Using r2SCAN+D4 in VASP, we went through 12 crystals that contain selenium one candidate at a time, looking for one with a band gap of 0.32 eV, within 0.03 eV. Structural relaxation was carried out separately, with PBE+D3(BJ), ahead of these calculations.

For guidance we list the known mean atomic mass of each candidate:

```json
[
  {"candidate": "Sb4Se3S3", "structure": "Pmn2_1", "mean atomic mass (u)": 82.0},
  {"candidate": "Al8Te3Se3S2", "structure": "P3m1", "mean atomic mass (u)": 56.2},
  {"candidate": "Bi2Sb2Te2Se3S", "structure": "Cm", "mean atomic mass (u)": 118.6},
  {"candidate": "BiSb3Te3Se3", "structure": "R3m", "mean atomic mass (u)": 119.4},
  {"candidate": "GaIn3Se4", "structure": "Pm", "mean atomic mass (u)": 91.3},
  {"candidate": "In4TeSeS2", "structure": "P3m1", "mean atomic mass (u)": 91.2},
  {"candidate": "GaSbTeSe2", "structure": "Pm", "mean atomic mass (u)": 95.4},
  {"candidate": "Ga3InSe4", "structure": "P3m1", "mean atomic mass (u)": 80.0},
  {"candidate": "GaIn3Se2S2", "structure": "P3m1", "mean atomic mass (u)": 79.5},
  {"candidate": "In4Se3S", "structure": "Pmn2_1", "mean atomic mass (u)": 91.0},
  {"candidate": "BiSbTe2Se", "structure": "P2_1/m", "mean atomic mass (u)": 133.0},
  {"candidate": "Bi2TeSeS", "structure": "Pm", "mean atomic mass (u)": 131.3}
]
```

We are guided by earlier results for crystals that contain selenium, in which a higher mean atomic mass mostly came with a smaller band gap. We begin with In4Se3S, whose band gap comes out at 0.89 eV. This is too high, so we turn to a crystal with a higher mean atomic mass: Bi2TeSeS, whose mean atomic mass is 131.3 u. It gives 0.63 eV. To bring the result down, we pick a crystal with a higher mean atomic mass, namely BiSbTe2Se (133.0 u), and obtain 0.33 eV. The result falls within the tolerance, so this is the crystal the search was after.